Setting the mean nearest-neighbour distance of SiSnC2 (R3m) by adjusting the biaxial strain in the (0001) plane

Problem: find the biaxial strain in the (0001) plane for which the mean nearest-neighbour distance of SiSnC2 (R3m) is 1.9521 Å, within 0.0010 Å. Method: calculations with PBEsol, carried out in VASP 6.6.1. The available settings are 0, +0.8, +1.6 and +2.4 %, and no other values can be run.

The search begins with a run at 0 %, which gives 1.9496 Å. It is known that stretching a crystal usually moves its atoms apart. Since the value so far is too low, this points the search toward +0.8 %, and that setting gives 1.9561 Å. Since 0 % and +0.8 % are neighbouring settings whose results enclose the target of 1.9521 Å, and neither result falls within the tolerance, no available setting meets the target. We report 0 %, which comes closest with 1.9496 Å. A straight line between the two results puts the target at about +0.31 %.